At which strain along [010] under uniaxial stress does the density of Cr2Mo2C3 (C2/m) reach 7.68 g/cm³, within 0.01 g/cm³? We answer this with calculations using PBEsol in Quantum ESPRESSO. Runs are available at -1.5, -0.75, 0, +0.75 and +1.5 % and at no other settings.

A first calculation at 0 % yields 7.65 g/cm³. A value that is too low can be corrected with some basic physics: stretching a crystal usually lowers its density. So we move to −0.75 %. This gives 7.68 g/cm³. We are now close enough to the target of 7.68 g/cm³, and the search is complete after two runs.